Target: a volume per atom of 14.45 Å³ for W10Si5Ge (Fmm2), within 0.01 Å³. Calculations with PET-MAD-S 1.6 in UPET search over strain along [010] under uniaxial stress. Only the settings 0, +1.2, +2.4 and +3.6 % are available for runs.

At 0 %, the result is 14.38 Å³.

Because stretching a crystal usually gives it more volume, a value that is too low points to +1.2 %. That setting gives 14.45 Å³. This is within tolerance of the target, 14.45 Å³, and the search ends after two runs.